Longitudinal speed of sound across crystals of two elements: finding a suitable candidate

Using PET-OMAD-S in UPET 0.3.1, we calculate the longitudinal speed of sound of 13 crystals of two elements one by one until we find a value within 0.10 km/s of 4.33 km/s. The table below lists the mean nearest-neighbour distance of each candidate, taken from earlier calculations.

```
candidate,structure,mean nearest-neighbour distance (Å)
CuIr,R-3m,2.61
WO3,P6/mmm,1.90
K2O,antifluorite,2.74
TiW4,R-3m,2.70
MgSc,CsCl type,3.08
TaRu3,Cu3Au type,2.72
CuIr3,P-6m2,2.65
CsCl,CsCl type,3.52
PtSn2,fluorite,2.79
Hf2Hg,I4/mmm,3.03
NbP,I4_1md,2.52
ZnTe,zinc blende,2.63
SbSe3,P4/mmm,2.77
```

Among crystals of two elements, a larger mean nearest-neighbour distance has mostly gone with a lower longitudinal speed of sound in earlier results, and this guides which candidate to try next.

The first candidate is CuIr, and its longitudinal speed of sound comes out at 4.98 km/s. To bring the value down toward the target, we try a larger mean nearest-neighbour distance. PtSn2, at 2.79 Å, gives 3.23 km/s. According to a straight line through the two most recent results, the target corresponds to a mean nearest-neighbour distance of about 2.68 Å. The candidate closest to this value is TiW4, with 2.70 Å, and it produces 4.73 km/s. Too high. We move to a crystal with a larger mean nearest-neighbour distance, namely SbSe3 (2.77 Å), which gives 4.08 km/s. Since the value is too low, the next choice is TaRu3, whose mean nearest-neighbour distance of 2.72 Å is smaller. It yields 5.69 km/s. Since the value is too high, the next choice is K2O, whose mean nearest-neighbour distance of 2.74 Å is larger. It yields 4.38 km/s. This is close enough to the target, and the search among the candidates ends here after six runs.